The task is to find, among 9 crystals that contain arsenic, one with a formation energy of -0.30 eV/atom, give or take 0.02 eV/atom. Each candidate is calculated in turn with LDA in CP2K 2026.2.

The following table lists the known mean atomic mass of each candidate:

| candidate | mean atomic mass (u) |
|---|---|
| ZrCuSiAs (P4/nmm) | 64 |
| Al3GaSb2As2 (Cmm2) | 68 |
| MoAs (NiAs type) | 85 |
| TiCoAs (half-Heusler) | 61 |
| In6As5N (P31m) | 90 |
| Al2Ga5Sb4As3 (R3m) | 80 |
| CoAs (NiAs type) | 67 |
| In4SbAsP2 (Cm) | 90 |
| Co2Ni2AsP3 (Pmm2) | 50 |

For crystals that contain arsenic, the mean atomic mass and the formation energy tend to rise together. Earlier results show that a higher mean atomic mass mostly means a higher formation energy. The search follows that hint.

1. The first calculation is for ZrCuSiAs. It yields -0.70 eV/atom.
2. That is too low, so the next candidate should have a higher mean atomic mass. The choice is MoAs, whose mean atomic mass is 85 u. It gives -0.25 eV/atom.
3. A straight line through the last two results puts the target at a mean atomic mass of about 83 u. Of the candidates left, Al2Ga5Sb4As3 comes nearest, at 80 u. It gives -0.23 eV/atom.
4. The guide misleads here. The result for Al2Ga5Sb4As3 moved away from the target, showing that the mean atomic mass is not everything. We keep going. With the last value too high, Al3GaSb2As2 is taken next, as its mean atomic mass (68 u) is lower. The calculation yields -0.29 eV/atom.

It lies within the tolerance, so this is the crystal that was sought. The search took four runs.